The pressure at which the lattice parameter a of ZrRu (CsCl type) reaches 3.2481 Å, within 0.0020 Å, is determined from PET-OMat-S calculations performed with UPET 0.3.1. No settings other than 0, 2, 4, 6 and 8 GPa were available for the calculations.

At 0 GPa, a value of 3.2708 Å is obtained.

The value obtained so far was too high. Since pressure usually shortens the lattice parameters, the search was moved to 2 GPa, where 3.2590 Å was obtained.

Linear estimation based on the last two runs gives a setting of about 3.8 GPa. The run at 4 GPa, the closest available, results in 3.2476 Å.

The tolerance is therefore satisfied, and the search was completed after three runs.